Which of 13 films that contain germanium has an ionisation energy of 8.3 eV, within 0.1 eV, is settled here by calculating the candidates one after another with PBEsol in the unnamed code. For each candidate, the mean nearest-neighbour distance is already known from earlier calculations and is given in the following table.

```
candidate          crystal structure                   film  mean nearest-neighbour distance (Å)
SiGe2C(11-20)                   P3m1                  3.5 Å                                 2.02
Si3Ge2SnC2(11-20)               P3m1                  3.6 Å                                 2.02
Si3Ge4C(11-20)                   R3m                  3.7 Å                                 2.17
CaCdGeP2(11-20)               P6_3mc                  7.9 Å                                 2.49
Ge3S2O4(101)                       –  7 Å, S at the surface                                 1.95
Ag2GeO3(100)                    Pmmn                  6.1 Å                                 1.87
MgGeN2(11-20)                   P3m1                  6.4 Å                                 1.85
GeO2(0001)                    P3_221                 11.4 Å                                 1.74
Ag2GeTeS2(100)                  Imm2                  6.2 Å                                 2.35
Si2GeC(100)                   Pmn2_1                 10.1 Å                                 1.99
SiGeSnN4(100)                 P2_1/m                 14.2 Å                                 1.80
Ge4Sn2Te3Se3(010)                 Cm                 18.8 Å                                 2.70
Cd2Ge2As3P(110)                    –  8 Å, P at the surface                                 2.42
```

Among films that contain germanium, a larger mean nearest-neighbour distance has mostly gone with a lower ionisation energy in earlier results, and the choice of candidates follows this. First, SiGeSnN4(100) is calculated, giving an ionisation energy of 5.0 eV. The result is too low, so the next candidate should have a smaller mean nearest-neighbour distance: GeO2(0001), at 1.74 Å, which gives 8.3 eV. This crystal is therefore the one that was sought.